### Finding the strain along [0001] under uniaxial stress that sets the volume per atom of Zn2Cd2SeS3 (R3m)

At which strain along [0001] under uniaxial stress does the volume per atom of Zn2Cd2SeS3 (R3m) reach 22.82 Å³, within 0.02 Å³? Calculations with PBEsol in VASP answer this. Only the values -1.5, 0, +1.5 and +3 % can be sampled in the calculations.

We start at -1.5 %. The result is 22.56 Å³.

The last value was too low. It is known that stretching a crystal usually gives it more volume. This points to +1.5 % as the next setting. The run gave 22.82 Å³.

This meets the target of 22.82 Å³ within the tolerance. The search ends.